**A search over the pressure for a given minimum direct gap of InS (Pnnm)**

Using r2SCAN in VASP, we searched for the pressure at which the minimum direct gap of InS (Pnnm) equalled 1.873 eV within 0.010 eV. Before these calculations, the crystal structures had been relaxed with PBEsol. Calculations were limited to the settings 0, 1, 2 and 3 GPa.

At 0 GPa, the first calculation gave 1.996 eV.

With the first run at the end of the available range and its result too high, every remaining candidate lay on one side. We took 1 GPa next and obtained 1.897 eV.

Since the last step had not gone far enough, we continued to 2 GPa, which gave 1.833 eV.

The settings 1 GPa and 2 GPa were neighbours, and the target of 1.873 eV lay between their results. Neither result fell within the tolerance, so the search ended without a match. The closer of the two was 1 GPa, with 1.897 eV. A straight line between the two results reached the target at about 1.4 GPa.